Screening of crystals of three elements for a given mean nearest-neighbour distance

We screen 10 crystals of three elements for a mean nearest-neighbour distance of 1.8927 Å, with a tolerance of 0.0300 Å. Each calculation uses r2SCAN in the unnamed code and treats a single candidate. Each candidate is listed with its known mean atomic mass.

| candidate | structure | mean atomic mass (u) |
|---|---|---|
| GaCuO2 | Pna2_1 | 41.3 |
| Y2Hf2O7 | C2/m | 58.8 |
| Ba3SnO5 | I4/mcm | 67.9 |
| MoTeO6 | I4/m | 39.9 |
| Nb3BC | Pmc2_1 | 60.3 |
| V3WSi2 | Fmm2 | 65.5 |
| LiNiCu2 | P4/mmm | 48.2 |
| ZrMoSi2 | R-3m | 60.8 |
| Hf6C5N | C2/m | 95.4 |
| NiAg2Sn | P4/nmm | 98.3 |

The choice of candidates follows a trend in earlier results for crystals of three elements. There, a higher mean atomic mass mostly comes with a larger mean nearest-neighbour distance.

The search begins with Y2Hf2O7. Its mean nearest-neighbour distance is 2.0130 Å.

The value lies above the target, so we move to a lower mean atomic mass. LiNiCu2 has 48.2 u and gives 2.4938 Å.

LiNiCu2 departs from the expected trend. Its result lies further from the target. Other factors besides the mean atomic mass must matter. Since the value is above the target, we try MoTeO6, with a lower mean atomic mass of 39.9 u. This gives 1.8881 Å.

The target, 1.8927 Å, is thus met by this crystal. In total the search took three runs.